Which biaxial strain in the (110) plane gives GaAlN2 (P-4m2) the required volume per atom

The task is to find the biaxial strain in the (110) plane at which the volume per atom of GaAlN2 (P-4m2) reaches 11.189 Å³, within 0.030 Å³. PET-OMat-S calculations in UPET 0.3.1 provide the answer. We can run calculations only at -1.5, 0, +1.5 and +3 %.

At +3 %, the first run yields 11.513 Å³. The current result is too high, and stretching a crystal usually gives it more volume. The search therefore tries 0 % next and obtains 11.190 Å³. The result lies within the tolerance, which ends the search after two runs.